Calculations with PBEsol in Quantum ESPRESSO 7.5 are used to find out at which strain along [001] under uniaxial stress the minimum direct gap of YSc2GaN4 (C2/m) equals 0.25 eV, within 0.01 eV. Only the following settings are available for runs: -3.6, -2.4, -1.2 and 0 %.

The run at 0 % comes first and gives 0.40 eV. The result at the extreme setting exceeds the target, which leaves settings on a single side. Of these, -2.4 % is the next to run, and it returns 0.25 eV. That is within the tolerance, and the search is complete.